This search looks among 11 crystals of four elements for a minimum direct gap of 1.071 eV, within 0.100 eV, calculating one candidate at a time with AM05 in SIESTA. For the candidates, earlier calculations provide the formation energy listed here.

```json
[
  {"candidate": "LaLuNb2O8", "structure": "I-4", "formation energy (eV/atom)": -3.2470},
  {"candidate": "Li2HfMoO6", "structure": "R3", "formation energy (eV/atom)": -2.4922},
  {"candidate": "Li2GaRhO4", "structure": "P-3m1", "formation energy (eV/atom)": -1.4248},
  {"candidate": "Ba2ZrTiO6", "structure": "P4mm", "formation energy (eV/atom)": -3.3520},
  {"candidate": "Rb3K3Au2O2", "structure": "P-4m2", "formation energy (eV/atom)": -0.6808},
  {"candidate": "Li2BiSbO6", "structure": "R3", "formation energy (eV/atom)": -1.3387},
  {"candidate": "NaBiTeSe", "structure": "P3m1", "formation energy (eV/atom)": -0.4568},
  {"candidate": "Li2TlCuO2", "structure": "I4mm", "formation energy (eV/atom)": -1.1578},
  {"candidate": "SrScCuS3", "structure": "Cmcm", "formation energy (eV/atom)": -1.7010},
  {"candidate": "HfNb2GeO8", "structure": "Cm", "formation energy (eV/atom)": -2.5584},
  {"candidate": "CsLi2CuO2", "structure": "I4/mmm", "formation energy (eV/atom)": -1.2397}
]
```

In earlier results for crystals of four elements, crystals with a higher formation energy mostly show a smaller minimum direct gap, and the candidates are chosen accordingly.

The search begins with NaBiTeSe, which gives 0.939 eV. Too low. Next comes Rb3K3Au2O2, whose formation energy is lower at -0.6808 eV/atom, and it gives 0.168 eV. With Rb3K3Au2O2, the result moved away from the target, against expectation from formation energy. Other factors play a part, and the search goes on. Since the result is too low, Li2GaRhO4 is chosen for its lower formation energy (-1.4248 eV/atom). It gives 0.468 eV. A straight line through the last two results puts the target at a formation energy of about -2.9202 eV/atom. Of those left, LaLuNb2O8 comes nearest (-3.2470 eV/atom), and it gives 3.781 eV. The last two results, joined by a straight line, suggest a formation energy near -1.7565 eV/atom. Next is SrScCuS3 (-1.7010 eV/atom), the closest remaining, with 1.096 eV. This is within the tolerance of the target, so this crystal is the one sought.